At which thickness of a film with (110) faces does the surface energy of TaC (rock salt) reach 3.97 J/m², within 0.01 J/m²? Calculations with r2SCAN+D3(BJ) in the unnamed plane-wave code answer this. Calculations are available only at the following settings: 4.7, 7.8, 11 and 14.1 Å.

The first run, at 4.7 Å, gives 4.06 J/m².
Starting at an extreme setting gave a value above the target. The remaining candidates therefore all lie on one side, and 7.8 Å is tried next. The result is 3.97 J/m².
The run at 7.8 Å gives 3.97 J/m², which meets the target. That ends the search after two runs.